Given 9 crystals of space group R32, we look for one whose band gap equals 0.812 eV within 0.200 eV, calculating candidates one by one with r2SCAN in VASP. For each candidate, the formation energy from earlier calculations is:

| candidate | formation energy (eV/atom) |
|---|---|
| TaW2N3 | -0.5641 |
| LaYSc2O6 | -3.8267 |
| MgHfAl2O6 | -3.3137 |
| Ta2NbN3 | -1.3634 |
| SrHfAl2O6 | -3.3431 |
| LaAl2AsO6 | -2.7555 |
| Ti2TaN3 | -1.5048 |
| W3P2N | -0.1012 |
| Ba6Ni5O15 | -2.0540 |

Earlier results for crystals of space group R32 show that those with a higher formation energy mostly have a smaller band gap. This guides the choice of the next candidate. We begin with LaYSc2O6 and obtain 4.549 eV. This result is too high. A crystal with a higher formation energy is tried next. That is Ti2TaN3, with a formation energy of -1.5048 eV/atom. It gives 0.000 eV. A linear estimate based on the last two runs points to a formation energy of about -1.9193 eV/atom. Ba6Ni5O15, at -2.0540 eV/atom, is the nearest remaining choice and gives 0.703 eV. The search therefore ends with this crystal.